Screening crystals that contain magnesium by minimum direct gap

One at a time, 16 crystals that contain magnesium are calculated with PBE in CP2K until one shows a minimum direct gap of 2.83 eV, within 0.10 eV. Structural relaxation preceded these calculations and was done with LDA.

Each candidate's mean atomic mass is known beforehand and appears in the table below.

\begin{tabular}{lrr}
\hline
candidate & structure & mean atomic mass (u) \\
\hline
MgCdSn2O4 & P4mm & 55 \\
MgZn2CdO4 & P4mm & 41 \\
MgZn2O3 & P3m1 & 34 \\
MgCdGe2O4 & P4mm & 43 \\
MgZnF4 & Cmmm & 28 \\
MgZn3CdS5 & R3m & 49 \\
MgZn4S5 & R3m & 45 \\
Mg8SeS7 & P3m1 & 31 \\
MgZnO2 & Cmmm & 30 \\
Mg5CdTe6 & C2 & 83 \\
MgCdW2O8 & P2 & 53 \\
MgTi2O5 & Cmcm & 25 \\
Mg2TiSn3O10 & Cm & 38 \\
Mg2CdHg2Te5 & I-4m2 & 120 \\
Mg2TiGeO6 & R3 & 27 \\
Mg2GeSnO6 & R3 & 34 \\
\hline
\end{tabular}

Since earlier results for crystals that contain magnesium show a higher mean atomic mass mostly going with a smaller minimum direct gap, the candidates are chosen accordingly.

1. To begin with, Mg2TiGeO6 is calculated and yields 3.42 eV.
2. Too high a result calls for a higher mean atomic mass, and Mg2TiSn3O10, with 38 u, gives 2.86 eV.

Since this is within the tolerance of the target value, this crystal is the one that was looked for, found after two runs.